The biaxial strain in its plane that gives W2MoSe2S4 (single layer) a chosen effective electron mass

Calculations with PBEsol, run in VASP, were used to find the biaxial strain in its plane that brings the effective electron mass of W2MoSe2S4 (single layer) to 0.385 mₑ, allowing a deviation of 0.006 mₑ. For this question the available runs cover 0, +1, +2 and +4 % only.

At +2 %, the starting point, the calculation yields 0.351 mₑ.

This is too low, and since a single run does not show which way to go, a second one is made at +1 %, giving 0.381 mₑ.

This meets the target of 0.385 mₑ within the tolerance, and the search is complete.